Among 12 crystals of space group R3 that contain carbon, we look for a band gap of 0.5 eV, within 0.1 eV. One candidate at a time, PBEsol calculations in VASP 6.6.1 give the band gap. The table below lists the mean nearest-neighbour distance of each candidate from earlier calculations.

| candidate | mean nearest-neighbour distance (Å) |
|---|---|
| Si3C | 1.9428 |
| Fe3RuC4 | 1.8835 |
| TaWMoC3 | 2.1974 |
| Ru4SiC3 | 2.0304 |
| Zr3Hf3C2N2 | 2.2519 |
| Si7C | 2.0784 |
| LiMgAgC2O6 | 1.5187 |
| Si5SnC6 | 1.9055 |
| CaMgSiCO6 | 1.5844 |
| Si6GeC5 | 1.9372 |
| Ge7C5 | 1.8504 |
| GePb6C5 | 2.3270 |

Earlier results for crystals of space group R3 that contain carbon show that those with a larger mean nearest-neighbour distance mostly have a smaller band gap. We use this to guide the choice.

The first candidate is Si6GeC5, and its band gap comes out as 1.4 eV. Since the value is too high, we try Si7C, which has a larger mean nearest-neighbour distance (2.0784 Å). It gives 0.0 eV. A straight line through the last two results puts the target at a mean nearest-neighbour distance of about 2.0280 Å. Of the crystals left, Ru4SiC3 comes nearest, with 2.0304 Å. It gives 0.0 eV. We need a higher result, so we take Si3C, with a smaller mean nearest-neighbour distance of 1.9428 Å. The calculation gives 0.5 eV. This is the crystal we look for, and no further candidates are needed.